# Debye temperature as a selection criterion for crystals of three elements

A crystal is sought among 11 crystals of three elements whose Debye temperature lies within 10.0 K of 194.7 K. The candidates are calculated in turn with rSCAN, run in GPAW 26.7.0. The volume per atom of each candidate is known from earlier calculations and is listed below.

| candidate | volume per atom (Å³) |
|---|---|
| RbKTe (half-Heusler) | 48.9 |
| TiPdGe (half-Heusler) | 17.2 |
| LiZnP (half-Heusler) | 15.5 |
| Al4AsP3 (I-42m) | 21.0 |
| NaLi3I4 (Pm-3m) | 29.2 |
| TiNiGe (half-Heusler) | 14.7 |
| CsLiSe (P4/nmm) | 29.3 |
| TiNiSn (half-Heusler) | 17.1 |
| NaLiS (half-Heusler) | 19.7 |
| Sr3PbO (Pm-3m) | 27.7 |
| LiZnAs (half-Heusler) | 17.2 |

For crystals of three elements, earlier results suggest that a larger volume per atom usually comes with a lower Debye temperature, so the choice follows that trend.

1. We start with LiZnP, which gives 519.2 K.
2. This is too high, so a crystal with a larger volume per atom is taken next: CsLiSe, with 29.3 Å³. It gives 186.1 K.

Since this value is within the tolerance of the target, the crystal is the one sought, found after two runs.